**Crystals that contain chromium: screening for a target degree of spin polarisation near the Fermi level**

Of 12 crystals that contain chromium, the one whose degree of spin polarisation near the Fermi level equals 99.9 % to within 4.0 % is to be identified. Calculations are done singly, with PBEsol using CP2K. The geometries were not relaxed in these calculations but taken from an earlier relaxation with PBE. For all candidates, the mean atomic mass is available in advance. The values are as follows.

<table>
<tr><th>candidate</th><th>mean atomic mass (u)</th></tr>
<tr><td>Nb3Cr2N5 (C2/m)</td><td>45</td></tr>
<tr><td>CrMoN2 (R-3m)</td><td>44</td></tr>
<tr><td>HfTiCrN3 (P3m1)</td><td>53</td></tr>
<tr><td>Zn2CrTe3 (Imm2)</td><td>94</td></tr>
<tr><td>Nb4CrCN4 (R3m)</td><td>49</td></tr>
<tr><td>CrSi2 (fluorite)</td><td>36</td></tr>
<tr><td>LaCrGe3 (P6_3/mmc)</td><td>82</td></tr>
<tr><td>MnCrTe2 (R3m)</td><td>91</td></tr>
<tr><td>TiTa2CrN4 (P3m1)</td><td>65</td></tr>
<tr><td>CrCoSi2 (P2_1)</td><td>42</td></tr>
<tr><td>HfTa2CrN4 (P3m1)</td><td>81</td></tr>
<tr><td>TaCrN2 (P-6m2)</td><td>65</td></tr>
</table>

Previous results for crystals that contain chromium point to a common tendency, namely that a higher mean atomic mass mostly accompanies a higher degree of spin polarisation near the Fermi level. This informs the choice.

1. The first calculation, for TiTa2CrN4, yielded 1.8 %.
2. As the value is too low, the search moved to a higher mean atomic mass, choosing MnCrTe2 (91 u). The calculation gave 97.5 %.

The result matches the target of 99.9 %, so this is the crystal that was looked for. The search took two runs.